Calculations with SCAN in GPAW are used to find, among 12 crystals that contain silicon, a crystal with a Fermi velocity of 11.41 ×10⁵ m/s, within 0.30 ×10⁵ m/s. The candidates are treated one at a time. The mean nearest-neighbour distance of each candidate is known from earlier calculations and is listed in the following table.

| candidate | structure | mean nearest-neighbour distance (Å) |
|---|---|---|
| NiSi2 | fluorite | 2.3302 |
| CoNiSiGe | Pmm2 | 2.3434 |
| SiPb | I-4m2 | 2.8628 |
| SiC | WC type | 2.0819 |
| TaSi | I-4m2 | 2.5177 |
| GaSi | I-4m2 | 2.5846 |
| SiPb2 | fluorite | 3.0371 |
| RuSi2 | fluorite | 2.4356 |
| SiGe | I-4m2 | 2.5724 |
| CoSi2 | fluorite | 2.3000 |
| Si3C | P3m1 | 2.0274 |
| SiGe | NiAs type | 2.6100 |

In selecting candidates, use is made of the observation, based on earlier results for crystals that contain silicon, that a larger mean nearest-neighbour distance is mostly associated with a higher Fermi velocity. Starting with SiPb, the calculated Fermi velocity is 12.36 ×10⁵ m/s. Since the result exceeds the target, the next candidate is chosen with a smaller mean nearest-neighbour distance. This is SiGe (NiAs type), with a mean nearest-neighbour distance of 2.6100 Å, and its calculation yields 11.62 ×10⁵ m/s. As this value is within the tolerance of the target, the search is concluded, and this crystal is the one sought.